The question here concerns NaNbO3 (R3c): what biaxial strain in the (0001) plane brings its density to 4.47 g/cm³, give or take 0.01 g/cm³? Calculations with PBEsol, carried out in VASP, provide the answer. In answering it, we can draw only on calculations at 0, +0.8, +1.6 and +2.4 %, the settings at which runs are possible.

The first run, at 0 %, gives 4.57 g/cm³. The result up to this point is too high. It is known that stretching a crystal usually lowers its density, so the setting has to be shifted accordingly, and with +0.8 % the calculation gives 4.52 g/cm³.

Drawing a straight line through the two latest results, we expect the target near +1.60 %. We therefore run at +1.6 %, the closest setting available, and obtain 4.47 g/cm³. This lies within the tolerance of the target, so the search ends here.